From 15 sheets that contain tungsten, a crystal with a minimum direct gap of 1.2 eV, within 0.1 eV, was sought. Each candidate was calculated individually with r2SCAN+D3(BJ) in the unnamed code.

Previously calculated values of the mean nearest-neighbour distance for the candidates are summarised below.

\begin{tabular}{lrr}
\hline
candidate & form & mean nearest-neighbour distance (Å) \\
\hline
W2MoSeS5 & 2 layers & 2.414 \\
HfW2O8 & single layer & 1.789 \\
WTeSe & 3 layers & 2.600 \\
WMoSe2S2 & 5 layers & 2.442 \\
Cu2WS4 & 3 layers & 2.250 \\
WMoSe3S & 3 layers & 2.467 \\
WMoO4 & single layer & 2.018 \\
WMo2S6 & 4 layers & 2.400 \\
W2Mo3Se7S3 & 2 layers & 2.466 \\
WMoTe4 & single layer & 2.720 \\
Cu2WP2Cl2 & single layer & 2.266 \\
WMoTe2S2 & 2 layers & 2.506 \\
W2TeS3 & 2 layers & 2.454 \\
WS2 & 5 layers & 2.405 \\
WSeS & 4 layers & 2.443 \\
\hline
\end{tabular}

For sheets that contain tungsten, previous results indicated that a larger mean nearest-neighbour distance was mostly accompanied by a smaller minimum direct gap. This trend was used to choose the next candidate. A first calculation for WSeS yielded a minimum direct gap of 1.6 eV. The value was above the target. A crystal with a larger mean nearest-neighbour distance, WMoTe2S2 at 2.506 Å, was calculated next and yielded 1.2 eV. With this result, the crystal that was looked for had been found.